### Selecting one of the crystals that contain indium by its entropy at 298 K

Out of 11 crystals that contain indium, I want one whose entropy at 298 K comes to 46 J/(K·mol of atoms) within 1 J/(K·mol of atoms). The calculations use PBEsol in VASP, and I do them for one candidate at a time. For each candidate, the mean nearest-neighbour distance is known from earlier calculations:

```
candidate	structure	mean nearest-neighbour distance (Å)
TiInCu2	Heusler	2.67
In4SbP3	P-43m	2.60
ScIn3N4	Pm-3m	2.31
YInAg2	Heusler	2.98
LuInCu2	Heusler	2.79
In2SbP	R3m	2.62
AlIn3P4	I-42m	2.44
AlInHgSe4	I-4	2.47
GaInO2	R-3m	2.07
Al2InN3	P3m1	1.92
ScInAg2	Heusler	2.89
```

Earlier results for crystals that contain indium show that those with a larger mean nearest-neighbour distance mostly have a higher entropy at 298 K. I used this to guide the choice. First run: GaInO2, giving 23 J/(K·mol of atoms). The value lies below the target, which points to a larger mean nearest-neighbour distance. The next candidate is ScInAg2, with 2.89 Å, and it yields 42 J/(K·mol of atoms). Below the target, so next comes YInAg2, whose mean nearest-neighbour distance is larger at 2.98 Å. It gives 45 J/(K·mol of atoms). That matches the target of 46 J/(K·mol of atoms), and the search ends after three runs.